### The formation energy of crystals that contain magnesium and the search for a specified value

This search examines 8 crystals that contain magnesium for a formation energy of −2.6553 eV/atom, with a tolerance of 0.0300 eV/atom. Each candidate is calculated individually with PBE, using VASP 6.6.1. The table below lists the mean nearest-neighbour distance of the candidates, taken from earlier calculations.

| candidate | mean nearest-neighbour distance (Å) |
|---|---|
| MgCd3Se2S2 (Cmm2) | 2.55 |
| Mg8As4Br3Cl (R-3m) | 2.75 |
| Mg7Te2Se2S3 (Imm2) | 2.55 |
| MgZnTeSe (P3m1) | 2.61 |
| Mg6SeS5 (P3m1) | 2.47 |
| Mg2Cd2AgAu (P-6m2) | 2.85 |
| CaMgAsCl (Pmm2) | 2.66 |
| MgO (R-3m) | 2.12 |

For crystals that contain magnesium, earlier results indicate that the formation energy is mostly higher where the mean nearest-neighbour distance is larger. This trend is used to choose the next candidate.

The first calculation, for Mg8As4Br3Cl, gives −0.9016 eV/atom. As the result exceeds the target, the next candidate should have a smaller mean nearest-neighbour distance. MgO, at 2.12 Å, is chosen and yields −2.6714 eV/atom. It is thus the crystal that was sought, and the search ends here.